### Searching crystals that contain oxygen for a given volume per atom

The task: find, among 8 crystals that contain oxygen, a crystal whose volume per atom is 13.7 Å³ within 0.1 Å³. We run PBE+U in VASP, one candidate at a time. We already have the mean atomic mass of each candidate, shown below.

```
candidate   structure  mean atomic mass (u)
Mn2Os2O9         Fdd2                 48.79
Li3MnB2O6      P2_1/c                 16.11
V3MnCu4O8        R-3m                 36.87
ScV2SbO6           R3                 36.46
Sr3NiRhO6        R-3c                 47.31
SrV2Cr2O8          P1                 32.42
SrMn2Sb2O8        R-3                 43.77
Ca3V2O5F2      I4/mmm                 28.34
```

For crystals that contain oxygen, earlier results point to a pattern: when the mean atomic mass is higher, the volume per atom is mostly larger as well. We choose candidates with that in mind. The first calculation, for V3MnCu4O8, gives a volume per atom of 10.5 Å³. That is too low, so the next pick has a higher mean atomic mass: Sr3NiRhO6, at 47.31 u. It gives 13.7 Å³. This is the crystal we were after, found after two runs.